For B6P (R-3m), the question is which pressure gives a lattice parameter a of 5.858 Å, with a tolerance of 0.006 Å. The runs use LDA in VASP 6.6.1. Calculations are available only at 0, 5, 10 and 15 GPa.

A first run at 0 GPa yields 5.938 Å.

The value found up to this point is too high. Pressure usually shortens the lattice parameters, so the search moves to 10 GPa, where the result is 5.860 Å. This meets the target of 5.858 Å within the tolerance, which ends the search.